Question: at which biaxial strain in the (110) plane does the mean nearest-neighbour distance of TiO2 (rutile) reach 1.976 Å, within 0.002 Å? Calculations with PBE in GPAW answer it. Runs are possible only at -1.2, 0, +1.2 and +2.4 %.

A run at 0 % opens the search with 1.962 Å.
Because stretching a crystal usually moves its atoms apart, a value that is too low calls for a step toward +2.4 %. That run yields 1.988 Å.
A straight line through the last two results puts the target at roughly +1.3 %. At +1.2 %, the nearest setting available, the value is 1.975 Å.
The value falls within the tolerance. No further run is needed.